Question: which of 14 crystals of the ReO3 type has a density of 4.8 g/cm³, within 0.3 g/cm³? The density is calculated for one candidate at a time, with PBE in the unnamed plane-wave code.

Known mean atomic masses of the candidates:

```
candidate  mean atomic mass (u)
SbS3                       54.5
MoS3                       48.0
Ni3O                       48.0
AlW3                      144.6
CoCl3                      41.3
W3Ge                      156.0
TaI3                      140.4
CsGe3                      87.7
Nb3W                      115.6
OsI3                      142.7
TiSe3                      71.2
HfGe3                      99.1
CuF3                       30.1
WS3                        70.0
```

Guide for the choice: in earlier results for crystals of the ReO3 type, mean atomic mass and density mostly rise together.

First candidate: OsI3, with a density of 5.6 g/cm³. To bring the value down, Nb3W is chosen (mean atomic mass 115.6 u, lower). Result: 6.5 g/cm³. Contrary to the guide, Nb3W gives a result further from the target. The search goes on with the mean atomic mass as a rough pointer only. To bring the value down, CsGe3 is chosen (mean atomic mass 87.7 u, lower). Result: 2.6 g/cm³. Linear estimate: target at a mean atomic mass near 103.4 u. Of the remaining candidates, HfGe3 at 99.1 u comes closest. Result: 4.7 g/cm³. Close enough to 4.8 g/cm³, so this crystal is the answer. Stopped after four runs.